Which of 9 crystals that contain antimony has a maximum instantaneous d-shell moment of 1.149 μB, within 0.100 μB? Candidates are calculated one after another with PBEsol+DMFT in w2dynamics 1.1.5 on the bands of Quantum ESPRESSO 7.5. Prior to these calculations, the structures had been relaxed with r2SCAN. The calculations assume a paramagnet at 600 K. Earlier calculations give the following values of maximum lasting d-shell moment for the candidates.

| candidate | structure | max. lasting moment of a d shell (μB) |
|---|---|---|
| InNiSb | half-Heusler | 0.04 |
| Ni4AgSn2Sb | I4/mmm | 0.06 |
| FeSb | P6/mmm | 1.58 |
| Cu3SbS4 | P1 | 0.02 |
| MnRhSb | half-Heusler | 3.80 |
| NiAuSnSb | P3m1 | 0.05 |
| VRh12Sb3 | Im-3m | 0.04 |
| MnCo2Sb | Heusler | 3.60 |
| Sr2NiCuSb2 | P-6m2 | 0.30 |

In choosing among the candidates, use is made of the observation that, for crystals that contain antimony, a larger maximum lasting d-shell moment mostly goes with a larger maximum instantaneous d-shell moment.

A maximum instantaneous d-shell moment of 3.738 μB is obtained for MnCo2Sb, the first candidate. Since the value is too high, Sr2NiCuSb2 is calculated next for its smaller maximum lasting d-shell moment of 0.30 μB. The result is 0.937 μB. Since the value is too low, FeSb is calculated next for its larger maximum lasting d-shell moment of 1.58 μB. The result is 2.206 μB. No crystal meeting the target of 1.149 μB was found. The results and the search rule place the required maximum lasting d-shell moment in the interval from 0.30 μB to 1.58 μB, and this interval is not reached by any candidate not yet computed. The result closest to it was that of Sr2NiCuSb2, with 0.937 μB.